Which biaxial strain in the (100) plane brings GeSnTe2 (C2/m) to the wanted density?

Our target is a density of 6.228 g/cm³ for GeSnTe2 (C2/m), within 0.010 g/cm³. We vary the biaxial strain in the (100) plane and calculate each setting with PBE in the unnamed code. At present the workflow accepts just the settings -1.5, -0.75, 0, +0.75 and +1.5 %.

At 0 %, the first calculation yields 6.144 g/cm³. The result so far is too low. Since stretching a crystal usually lowers its density, the search moves to -1.5 %, which gives 6.250 g/cm³.

The next run, at -0.75 %, lies between -1.5 % and 0 %, whose results enclose the target. It gives 6.198 g/cm³. No setting meets the tolerance. The neighbouring settings -1.5 % and -0.75 % bracket 6.228 g/cm³, and -1.5 % comes closest with 6.250 g/cm³. Interpolating linearly between them puts the target at about -1.18 %.